Which of the crystals of space group P4/mmm that contain ruthenium had the wanted bulk modulus

The goal was to find, among 12 crystals of space group P4/mmm that contain ruthenium, a crystal with a bulk modulus of 257 GPa, give or take 6 GPa. Candidates were calculated one by one with PBE in VASP 6.6.1. Earlier calculations had already given the formation energy of each candidate, as listed below.

```
candidate,formation energy (eV/atom)
NbCoRu2,-0.147
La2AlRuO6,-2.640
Al2CuRu,-0.510
IrRu,-0.030
NiRuSi4,-0.347
CoRu2W,-0.025
TaCoRu2,-0.194
ScHfRu2,-0.696
TiRu2Mo,-0.268
Al2CoRu,-0.621
TaCo2Ru,-0.210
TiTaRu2,-0.534
```

Earlier results for crystals of space group P4/mmm that contain ruthenium showed that those with a higher formation energy mostly had a higher bulk modulus, and this guided the choice.

The first candidate was TaCoRu2, with a bulk modulus of 267 GPa. That was too high, so the next candidate had a lower formation energy: TiRu2Mo, with −0.268 eV/atom. It gave 245 GPa. With the result too low, the next pick was TaCo2Ru, whose formation energy was higher at −0.210 eV/atom. It gave 256 GPa. The match was close enough to 257 GPa, and the search among the crystals ended with this one.